The task is to find, among 13 crystals that contain cadmium, a crystal whose band gap is 2.580 eV to within 0.100 eV. Candidates are computed one by one with PBE0@PBE in GPAW 26.7.0. Before these calculations, the structures were relaxed using PBEsol, which is not the method used for the values here. The candidates and their known mean atomic masses are as follows.

| candidate | mean atomic mass (u) |
|---|---|
| CdCO3 (R-3c) | 34.48 |
| CaZnCd2O4 (Amm2) | 49.28 |
| Cd3TeS2 (Cmc2_1) | 88.16 |
| MgZnCdS3 (P3m1) | 49.71 |
| MgCdTe2 (P3m1) | 97.98 |
| Sr2CdTeO6 (C2/m) | 51.12 |
| Zn3CdO4 (Pm) | 46.57 |
| ZnCdTe2 (P3m1) | 108.25 |
| Mg3CdS4 (P-43m) | 39.20 |
| MgZn2Cd3Te6 (P3m1) | 104.82 |
| Mg2CdC3N6 (C2/m) | 23.42 |
| MgZnCd2S4 (P222_1) | 55.34 |
| ZnCd2HgSe4 (P-4m2) | 100.83 |

The choice is guided by what earlier results show for crystals that contain cadmium, namely that a higher mean atomic mass mostly comes with a smaller band gap.

The search begins with MgZn2Cd3Te6, which gives 2.439 eV.

That is too low, so next we take a crystal with a lower mean atomic mass: ZnCd2HgSe4, whose mean atomic mass is 100.83 u. It gives 1.748 eV.

Contrary to the rule of thumb, ZnCd2HgSe4 takes us further from the target. The mean atomic mass is clearly not the only factor, and the search goes on. To bring the value up, we pick Cd3TeS2, whose mean atomic mass of 88.16 u is lower. This yields 2.593 eV.

The search is therefore over: this crystal meets the requirement.